Using PET-MAD-S 1.6+D3(BJ) in UPET 0.3.1, we searched for the biaxial strain in the (001) plane at which NaZnAs (P4/nmm) has a volume per atom of 19.081 Å³, within 0.040 Å³. Only -2.25, -1.5, -0.75 and 0 % are available as settings for the runs.

Starting at 0 %, we obtain 19.373 Å³.

The current result is too high. Because stretching a crystal usually gives it more volume, the search moved to -0.75 %, which gave 19.165 Å³.

We went further in the same direction, to -1.5 %. This gives 18.962 Å³.

The target of 19.081 Å³ lies between the results for -1.5 % and -0.75 %. These settings are neighbours. Neither result is within the tolerance, so the search ends without a match. The closest result, 19.165 Å³, came from -0.75 %. Interpolating linearly between the two gives about -1.06 %.